A search was made for the biaxial strain in the (0001) plane at which the band gap of SiO2 (P6_222) equals 5.478 eV to within 0.010 eV, using PBE as implemented in VASP. Only the settings 0, +1, +2 and +3 % can be examined, as the runs are restricted to these values.

The search begins at +3 %, where the value is 5.381 eV. With the first run placed at one end of the range of settings and its result too low, the remaining candidates all lay on one side, and the following run, at +2 %, gave 5.449 eV. Since the change was in the right direction but too small, a run at +1 % follows, which gives 5.505 eV. Between +1 % and +2 %, two adjacent settings among those available, the result passes through the target of 5.478 eV without either one falling within the tolerance. Of these, +1 % is closer, at 5.505 eV, and linear interpolation suggests the target would be met at about +1.5 %.